Sought: the thickness of a film with (0001) faces at which Al2O3 (R-3c) has a mean nearest-neighbour distance of 1.7518 Å, within 0.0050 Å. Calculations with rigid-ion Morse in LAMMPS 22 Jul 2025. Of all settings, only 4.4, 8.7, 13.1 and 17.5 Å can be used for runs.

First run at 13.1 Å gives 1.7710 Å. Too high, direction unknown from one run. Second run at 8.7 Å gives 1.7509 Å. That matches 1.7518 Å within tolerance, and the search stops here, after two runs.